This section asks which pressure gives CdPbSe2 (R3m) a band gap of 1.98 eV, within 0.03 eV. Each run is a GLLB-SC calculation in GPAW 26.7.0. The structures used here come from a prior relaxation with PBEsol. Runs are only possible at the following settings: 0, 1, 2 and 4 GPa.

The first run, at 2 GPa, gives 1.82 eV. Since the result is too low and the direction is not yet known, a second run at 4 GPa is needed. It yields 1.50 eV. A linear estimate through the two most recent results points to about 1.0 GPa. At 1 GPa, the nearest setting available, we get 1.99 eV. This run meets the target. At 1 GPa we obtain 1.99 eV, and the search ends after three runs.